We want to find, among 11 crystals of space group P4/mmm, one with a density of 3.470 g/cm³, give or take 0.400 g/cm³. Candidates are calculated one after another with r2SCAN in VASP.

For every candidate, the mean atomic mass is known in advance and is listed below.

| candidate | mean atomic mass (u) |
|---|---|
| TlCoF3 | 64.06 |
| Cs2LuAuI6 | 139.92 |
| Mg3Cu2P2S | 36.75 |
| Cs2IBr | 118.16 |
| ZrMoN2 | 53.80 |
| Li2ICl | 44.06 |
| Hf2CN | 95.75 |
| FeNi | 57.27 |
| FeNi6Pd | 64.30 |
| VIr | 121.58 |
| Na4MnSN2 | 25.87 |

Earlier results for crystals of space group P4/mmm show that those with a higher mean atomic mass mostly have a higher density, which guides the choice.

Starting with VIr, the result is 14.723 g/cm³. Too high, then, so we look for a lower mean atomic mass and pick Na4MnSN2 (25.87 u). The result is 2.853 g/cm³. The linear estimate from the last two results is a mean atomic mass of about 30.84 u. The closest remaining candidate is Mg3Cu2P2S, at 36.75 u, which gives 3.847 g/cm³. This is the crystal we were looking for, so the search ends here.